Here we want to know what pressure brings the density of YGaN2 (P-4m2) to 5.37 g/cm³, within a tolerance of 0.01 g/cm³. Each step is a calculation with PBEsol using VASP 6.6.1. Keep in mind that runs can only be done at the following settings: 0, 2.5, 5 and 7.5 GPa.

The first calculation, at 5 GPa, gives 5.55 g/cm³. So far the value is too high. Since pressure raises the density, the next setting should lie on the side this points to, so we try 2.5 GPa. It gives 5.46 g/cm³. A straight line through the last two runs reaches the target at about 0.0 GPa. The nearest available setting is 0 GPa, which gives 5.37 g/cm³. Here the result matches the target of 5.37 g/cm³ within the tolerance, and the search ends.